### Which thickness of a film with (110) faces gives BeSiAs2 (I-42d) the wanted surface energy

This search looks for the thickness of a film with (110) faces that gives BeSiAs2 (I-42d) a surface energy of 0.793 J/m², within 0.010 J/m². Each run is a calculation with r2SCAN in VASP. The calculations could be run only at 3.8, 7.5, 11.3 and 15.1 Å.

The search begins at 7.5 Å, which gives 0.994 J/m².
The result lies above the target. A second run, at 15.1 Å, is needed to find the direction. It yields 1.001 J/m².
The value got worse, not better. We turn around and run at 3.8 Å. It gives 0.787 J/m².
That counts as a match for 0.793 J/m². The search stops after three runs.